The question here is at which biaxial strain in the (10-10) plane the volume per atom of Ru (hcp) reaches 13.48 Å³, within 0.05 Å³. I answer it with calculations using PBE in CP2K. The calculations can be set up at -3, -1.5, 0, +1.5 and +3 %, and at no other settings.

First run: at 0 %, the value is 13.91 Å³. So far the result is too high. It is known that stretching a crystal usually gives it more volume. That points to -3 % as the next setting, and it gives 13.36 Å³. The results at -3 % and 0 % bracket the target. A run at -1.5 %, between the two, gives 13.63 Å³. Between -3 % and -1.5 % the result passes the target of 13.48 Å³, but neither of these two neighbouring settings lands within the tolerance. The nearest result is 13.36 Å³, from -3 %. A straight-line estimate puts the target at about -2.3 %.